We ask which of 8 crystals of three elements has a formation energy of -1.60 eV/atom, within 0.09 eV/atom. The formation energy is calculated with PBE+U in VASP, one candidate at a time. Each candidate's mean atomic mass, known beforehand, appears in the table below.

\begin{tabular}{lrr}
\hline
candidate & structure & mean atomic mass (u) \\
\hline
Eu3Pd6Sn5 & Pmmn & 121 \\
MnAs2O4 & P4\_2/mbc & 38 \\
VMn2O5 & C2/c & 30 \\
Li5NiF8 & C2/m & 18 \\
Ti2V4O9 & P-3c1 & 30 \\
CdFe2O4 & I4\_1/amd & 41 \\
Li3Gd2Os & P6\_3/mmc & 88 \\
KCr11O17 & R3m & 30 \\
\hline
\end{tabular}

Among crystals of three elements, a higher mean atomic mass has mostly gone together with a higher formation energy in earlier results, and the search makes use of this.

Starting with Li3Gd2Os, we obtain a formation energy of 0.04 eV/atom.

Since the value is too high, we move to a crystal with a lower mean atomic mass, namely VMn2O5 at 30 u. Its result is -2.12 eV/atom.

A linear estimate from the last two results suggests a mean atomic mass near 44 u. The closest remaining candidate is CdFe2O4, with 41 u, which yields -1.63 eV/atom.

This crystal is therefore the one being looked for, and the search stops.